**Exercise: adjusting the share of W replaced by Mo to set the band gap of WO3 (P6/mmm)**

At what share of W replaced by Mo does the band gap of WO3 (P6/mmm) reach 0.290 eV, to within 0.005 eV? We answer this with calculations using LDA+U in VASP 6.6.1. Calculations can only be run at the following settings: 0, 33.3, 66.7 and 100 %.

A first run at 66.7 % yields 0.306 eV. The value is too high. A second run, at 0 %, is needed to see which direction helps, and it gives 0.472 eV. That moved the value away from the target. We therefore try the other side, at 100 %, and obtain 0.281 eV. Between 66.7 % and 100 % the result passes through 0.290 eV, but neither setting gives a value within the tolerance. The nearer one is 100 %, with 0.281 eV. On a straight line between the two results, the target would sit at approximately 88 %.